Using PET-OMat-S in UPET 0.3.1, we search 10 crystals of space group R-3m for one with a Young's modulus of 160.2 GPa, allowing a deviation of 10.0 GPa. Candidates are calculated one at a time.

From earlier calculations, the candidates have the following values of mean nearest-neighbour distance.

| candidate | mean nearest-neighbour distance (Å) |
|---|---|
| Ge4SnSe3S2 | 2.80 |
| CoRu4 | 2.62 |
| Sn2PN | 2.57 |
| Zr3HfN4 | 2.28 |
| YSc6N7 | 2.28 |
| Hf3Mo2N5 | 2.21 |
| Cs4NbBiBr12 | 2.94 |
| Cs2Rb2PCl | 3.48 |
| Sn5Te4Se | 3.15 |
| Cu4Pt | 2.56 |

Among crystals of space group R-3m, earlier results suggest that the Young's modulus is mostly lower when the mean nearest-neighbour distance is larger. The search makes use of this trend.

1. The first candidate is Sn5Te4Se, with a Young's modulus of 52.4 GPa.
2. Since the result is below the target, we look for a smaller mean nearest-neighbour distance. Ge4SnSe3S2, at 2.80 Å, gives 77.6 GPa.
3. Too low. The next choice is Sn2PN, with a smaller mean nearest-neighbour distance of 2.57 Å, and it yields 107.6 GPa.
4. The value lies below the target. We therefore choose a crystal with a smaller mean nearest-neighbour distance, namely Zr3HfN4 (2.28 Å), which gives 332.4 GPa.
5. Drawing a straight line through the previous two points, the target should be near a mean nearest-neighbour distance of 2.50 Å. The nearest remaining candidate is Cu4Pt, at 2.56 Å, which gives 163.6 GPa.

That is close enough to 160.2 GPa, and the search among the crystals is complete.